The ionisation energy of 12 films with (010) faces is not yet known. One with 5.182 eV, within 0.200 eV, is wanted. They are calculated one at a time with HSE03 in VASP 6.6.1. The geometries come from an earlier relaxation with PBE.

The table below gives the band gap of each candidate, taken from earlier calculations.

```
candidate        crystal structure    film  band gap (eV)
SiO2(010)                   Pna2_1  14.3 Å            5.2
HfO2(010)                   P2_1/c   7.8 Å            2.8
GaIn2SbAs2(010)               Imm2  19.6 Å            0.7
Sb4Te3Se3(010)                C2/m   8.3 Å            1.5
Al2In3As4P(010)                 Cm   6.3 Å            1.0
Ge2TeS(010)                     Cm   8.1 Å            1.3
ZrHfO4(010)                   Pmmn   3.6 Å            5.0
ZnSnAsP(010)                    Cc   8.2 Å            1.1
ZrTiO4(010)               P2_12_12  12.8 Å            4.0
Sc2GeTe3Se(010)               Imm2   8.8 Å            1.0
Ba2Sn(010)                    Pnma  11.4 Å            0.3
Ba3Cd2Sb4(010)                C2/m   9.9 Å            0.2
```

Earlier results on films with (010) faces give a trend. Where the band gap is larger, the ionisation energy is mostly higher. The choice of candidate follows it.

The search starts with SiO2(010). The result is 9.121 eV. The result lies above the target. Next is ZnSnAsP(010), with a smaller band gap of 1.1 eV. It gives 5.343 eV. Its value meets the target of 5.182 eV. This is the crystal that was looked for.